# Search over strain along [110] under uniaxial stress for a set mean nearest-neighbour distance in SrB6 (Pm-3m)

Calculations with PET-OMat-S, run in UPET 0.3.1, are used to find the strain along [110] under uniaxial stress at which SrB6 (Pm-3m) has a mean nearest-neighbour distance of 1.883 Å to within 0.001 Å. The available settings are limited to -2.25, -1.5, -0.75 and 0 %.

At 0 %, the first result is 1.899 Å.

Current value: too high. As stretching a crystal usually moves its atoms apart, the search turns to −1.5 %, which returns 1.888 Å.

From the last two runs, a linear estimate places the target at roughly −2.18 %. The run at −2.25 %, the nearest setting, yields 1.883 Å.

That meets the target of 1.883 Å within the tolerance, and the search stops after three runs.